For ZrHfO4 (P-4m2), the strain along [110] under uniaxial stress giving a volume per atom of 11.630 Å³ within 0.010 Å³ is sought through SevenNet-0 calculations in SevenNet. Within this study, simulations are restricted to 0, +1, +2 and +3 %.

At 0 %, the initial calculation yields 11.493 Å³.
At this stage the result is too low. It is known that stretching a crystal usually gives it more volume. The search therefore moves to +2 %, which yields 11.624 Å³.
Since this matches the target of 11.630 Å³ within the tolerance, no further runs are needed.